Young's modulus among crystals of space group P3m1

Which of 14 crystals of space group P3m1 has a Young's modulus of 325 GPa, within 20 GPa? The Young's modulus is calculated with MACE-MPA-0 in MACE 0.3.16, one candidate at a time. Values of mean nearest-neighbour distance from earlier calculations are available for all candidates and are shown in the following table.

<table>
<tr><th>candidate</th><th>mean nearest-neighbour distance (Å)</th></tr>
<tr><td>AlNiRh</td><td>2.474</td></tr>
<tr><td>TiCr3Mo4N8</td><td>2.107</td></tr>
<tr><td>CuAgSnBi</td><td>2.745</td></tr>
<tr><td>CoRhRu</td><td>2.583</td></tr>
<tr><td>Sr3GeTe</td><td>3.292</td></tr>
<tr><td>In2AsP</td><td>2.610</td></tr>
<tr><td>HfNbCrN3</td><td>2.143</td></tr>
<tr><td>NiIrRuSi6</td><td>2.404</td></tr>
<tr><td>Al3NiCuPt</td><td>2.537</td></tr>
<tr><td>CaZnTeSe</td><td>2.648</td></tr>
<tr><td>HfTa3P2C2</td><td>2.359</td></tr>
<tr><td>ZrTaNb2N4</td><td>2.219</td></tr>
<tr><td>VCr2WN4</td><td>2.062</td></tr>
<tr><td>HfTi3Nb2N6</td><td>2.169</td></tr>
</table>

Earlier results for crystals of space group P3m1 show that those with a larger mean nearest-neighbour distance mostly have a lower Young's modulus. This guides the choice of candidates.

The search begins with AlNiRh, which gives 185 GPa.

Too low. Next is HfTi3Nb2N6, whose mean nearest-neighbour distance is smaller at 2.169 Å. Result: 339 GPa.

This value matches the target of 325 GPa within the tolerance, so the search ends with this crystal.